Which of 15 crystals that contain bromine has a mean nearest-neighbour distance of 2.1556 Å, within 0.0400 Å? We calculate the mean nearest-neighbour distance for one candidate at a time. Each run uses PBEsol in VASP 6.6.1.

Each candidate comes with a known mean atomic mass. Here are the values.

\begin{tabular}{lrr}
\hline
candidate & structure & mean atomic mass (u) \\
\hline
Cs2WBr3Cl3 & R3m & 88.4 \\
BaSrBrN & P2/m & 79.7 \\
Li6BrClO2 & P4/mmm & 18.9 \\
Cs4GePb3Br12 & Im-3m & 109.2 \\
K2OsBr2Cl4 & Imm2 & 63.3 \\
Ga2PBr & P4/mmm & 62.6 \\
Cs2SnPbBr3Cl3 & Cmmm & 93.8 \\
La2Br3Cl3 & Pm & 78.0 \\
Al2PBr & Pmn2\_1 & 41.2 \\
InAgPBr & I2\_12\_12\_1 & 83.4 \\
CsKPb2Br6 & Amm2 & 106.6 \\
InAgBr4 & P2\_1/c & 90.4 \\
Cs2InAuBr6 & P4/mmm & 105.7 \\
Li3BrCl2 & I4/mmm & 28.6 \\
Li3BrO & Pm-3m & 23.3 \\
\hline
\end{tabular}

We know something about crystals that contain bromine from earlier results. Their mean atomic mass and mean nearest-neighbour distance mostly rise together. So a candidate with a higher mean atomic mass likely has a larger mean nearest-neighbour distance.

1. We start with Cs2WBr3Cl3. The result is 2.7050 Å.
2. Too high. We move to a lower mean atomic mass and choose Al2PBr (41.2 u). The result is 2.3682 Å.
3. The result is above the target. The next candidate should have a lower mean atomic mass. We take Li3BrO, whose mean atomic mass is 23.3 u. It gives 2.1319 Å.

This crystal meets the tolerance. The search ends after three runs.